# Selection of a crystal with a specified band gap from crystals that contain arsenic

The search concerned 9 crystals that contain arsenic. A band gap of 0.639 eV, with a tolerance of 0.070 eV, was to be found, and the candidates were calculated one at a time at the r2SCAN level with VASP. Structural relaxation had been performed with PBEsol before the calculations reported here.

The mean atomic mass, already known for each candidate, is listed in the following table.

| candidate | structure | mean atomic mass (u) |
|---|---|---|
| B5Sb2AsN2 | C2 | 40.05 |
| AlBAs2 | P-4m2 | 46.91 |
| AlIn2As3 | P3m1 | 80.23 |
| Ga5As3P2 | R3m | 63.53 |
| Al5As3P2 | I-4m2 | 42.16 |
| CdSnAsP | R3m | 84.25 |
| Al3Ga2InAs3P3 | Cm | 54.41 |
| AlIn4Sb4As | P4mm | 104.82 |
| MgAs2O6 | Cmmm | 30.02 |

For crystals that contain arsenic, it was found earlier that the band gap is mostly smaller where the mean atomic mass is higher. This trend is used in selecting candidates.

Ga5As3P2 was calculated first, yielding a band gap of 1.357 eV.

The value exceeds the target. Accordingly, CdSnAsP, whose mean atomic mass is higher at 84.25 u, was calculated next and yielded 0.000 eV.

Drawing a straight line through the previous two results pointed to a mean atomic mass of about 74.49 u. Among those left, AlIn2As3 (80.23 u) was closest. Its result was 0.663 eV.

The target of 0.639 eV is thus met within the tolerance, and the search is concluded after three runs.